Candidates from a set of 16 crystals of two elements are calculated in turn, with PBE+D3(BJ) in VASP 6.6.1, until one has a refractive index within 0.04 of 2.30.

Earlier calculations give the minimum direct gap for every candidate. The values are as follows.

| candidate | minimum direct gap (eV) |
|---|---|
| MgI2 (P6_3mc) | 3.8 |
| SnO (Pmn2_1) | 1.9 |
| MoO3 (Ama2) | 3.1 |
| MoSe2 (R3m) | 1.5 |
| SnS2 (CdI2 type) | 1.7 |
| SbBr3 (R-3) | 2.3 |
| MgBr2 (CdI2 type) | 4.4 |
| SiC (zinc blende) | 4.5 |
| HfO2 (CdI2 type) | 4.9 |
| SbI3 (P-31m) | 1.7 |
| TiCl4 (P2/c) | 2.4 |
| LiBr (rock salt) | 5.2 |
| BiI3 (R-3) | 2.4 |
| ZnCl2 (R-3m) | 4.3 |
| SiS2 (CdI2 type) | 2.0 |
| AsI3 (R-3) | 2.0 |

Previous results for crystals of two elements relate the two properties. Those with a larger minimum direct gap mostly have a lower refractive index, and this directs the choice.

The calculation for AsI3, the first candidate, yields 2.94.

Since the value is too high, the search moves to a larger minimum direct gap. MgI2, with 3.8 eV, gives 2.08.

A linear estimate places the target at a minimum direct gap of about 3.3 eV. Among those not yet calculated, MoO3 comes closest with 3.1 eV. It yields 2.06.

The value for MoO3 went against the rule of thumb, away from the target. This shows that the minimum direct gap does not account for everything. The search carries on. To raise the value, a candidate with a smaller minimum direct gap is taken: TiCl4, at 2.4 eV. The result is 2.00.

TiCl4 does not follow the expected trend, since its result lies further from the target. The minimum direct gap is not the only influence. The search is continued. A value below the target calls for a smaller minimum direct gap. The choice is SbBr3, whose minimum direct gap is 2.3 eV, and its result is 2.31.

This crystal is the one sought, and the search ends.